Finding the biaxial strain in the (001) plane at which Ta2W2Mo3 (C2/m) reaches the wanted volume per atom

We want to know at which biaxial strain in the (001) plane the volume per atom of Ta2W2Mo3 (C2/m) comes to 16.14 Å³, give or take 0.01 Å³. The calculations were done with r2SCAN in VASP. I should say that runs are possible at -2.4, -1.6, -0.8 and 0 % and at nothing in between.

The first setting tried was 0 %, and it gave 16.34 Å³. Up to now the value is too high. It is known that stretching a crystal usually gives it more volume. Following that, the search moves on to −0.8 %, where the result is 16.23 Å³.

Going by a straight line through the last two points, the target should be reached near −1.45 %. The nearest available setting, −1.6 %, gave 16.14 Å³. This result is close enough to 16.14 Å³, so no further runs are needed. The search took three runs in total.

Here are all the runs described above, in the order I made them.

\begin{tabular}{lr}
\hline
strain (\%) & volume per atom (Å³) \\
\hline
0 & 16.34 \\
-0.8 & 16.23 \\
-1.6 & 16.14 \\
\hline
\end{tabular}